### Tuning the band gap of Mo2Se3S (single layer) through the strain along a shortest lattice vector under uniaxial stress

The aim of this part of the work was to locate the strain along a shortest lattice vector under uniaxial stress for which the band gap of Mo2Se3S (single layer) equals 1.55 eV within a tolerance of 0.01 eV. The calculations were carried out with r2SCAN in VASP. The structures entering the calculations were taken from an earlier relaxation with PBE. Since runs are possible only at 0, +1, +2 and +4 %, the answer is restricted to these values.

The first calculation, at 0 %, gives 1.59 eV. With the first run at the edge of the range giving too high a value, the search could continue in one direction only, and the run at +1 % then gave 1.55 eV. This is close enough to the target of 1.55 eV to fall within the tolerance, which ended the search.